The question is at which strain along [010] under uniaxial stress the uniaxial stress of In4SbAs2P (Amm2) reaches 1.18 GPa, to within 0.10 GPa. Calculations with the unnamed code at the r2SCAN level are used to answer it. Calculations are, however, available only at -1.6, -0.8, +0.8 and +1.6 %, so the answer must be drawn from these settings alone.

At −1.6 %, the calculation yields −1.23 GPa. It is known that more stretching needs more tensile stress. As the result obtained so far is too low, the search moves accordingly to −0.8 %, where the value is −0.61 GPa. A straight line through the last two runs reaches the target at about +1.51 %. The nearest available setting is +1.6 %, which gives 1.16 GPa. The target of 1.18 GPa is thereby met to within the tolerance, and the search stops here.